For ZnGeO3 (R-3), find the biaxial strain in the (11-20) plane at which the volume per atom comes to 9.64 Å³ within 0.01 Å³. Each run is a calculation with r2SCAN in VASP 6.6.1. At settings other than -2.25, -1.5, -0.75 and 0 %, no runs are possible.

A first calculation at -0.75 % yields 9.82 Å³.
Here the value is too high. It is known that stretching a crystal usually gives it more volume, so -1.5 % is chosen next. The run gives 9.72 Å³.
Drawing a straight line through the last two results puts the target at about -2.10 %, so -2.25 % is run next and gives 9.63 Å³.
That result is close enough to the target of 9.64 Å³, and the search stops after three runs.